**Search over thickness of a film with (010) faces for a target band gap in ZnCdHgTe3 (Imm2)**

For ZnCdHgTe3 (Imm2), the goal is a band gap of 1.577 eV within 0.040 eV, and the thickness of a film with (010) faces that gives it is sought through HSE06@PBE calculations in GPAW. The crystal structures had been relaxed with PBE before these calculations. Only the settings 4.6, 6.9, 9.2 and 11.4 Å were available for the runs.

The first run, at 9.2 Å, gives 1.720 eV. This is too high, and one run does not show which way to go, so a second run is made at 6.9 Å. It gives 1.817 eV. Reversing direction, the next run is made at 11.4 Å and gives 1.557 eV. With this value inside the tolerance, the search stops after three runs.